Identifying a candidate with the required volume per atom among crystals that contain hafnium

This section searches 13 crystals that contain hafnium for one with a volume per atom of 16.57 Å³ within 0.40 Å³. Each candidate's volume per atom is calculated in turn with PBE, using VASP.

The table below lists the known mean atomic mass of each candidate.

| candidate | structure | mean atomic mass (u) |
|---|---|---|
| HfWO4 | P2_1 | 71.1 |
| Zr3HfN4 | Cmmm | 63.5 |
| Hf2TiVO8 | P-42m | 48.6 |
| Hf5Ni9Si4P3 | P-6 | 77.4 |
| Hf4SN4O | Cm | 81.8 |
| HfCoNiSi2 | C2 | 70.5 |
| HfTi3O8 | Cmmm | 37.5 |
| HfV2Au4Si4 | Immm | 107.3 |
| Zr3HfSe8 | Amm2 | 90.3 |
| HfNb3C2N2 | P-6m2 | 63.7 |
| Zr2Hf2H7O | Cmm2 | 46.9 |
| HfSn3O8 | P-42m | 55.2 |
| HfSO | P2_13 | 75.5 |

Previous results show a tendency, within crystals that contain hafnium, for a higher mean atomic mass to go with a larger volume per atom. This informs the order in which candidates are examined.

First to be calculated is Zr2Hf2H7O, with a volume per atom of 9.40 Å³.

With the value below the target, a candidate with a higher mean atomic mass is needed, and Hf5Ni9Si4P3 (77.4 u) gives 13.52 Å³.

Linear estimate from the last two results: mean atomic mass about 100.0 u. Closest remaining candidate: HfV2Au4Si4, at 107.3 u. Result: 16.67 Å³.

This is the crystal that was sought, and the search ends here.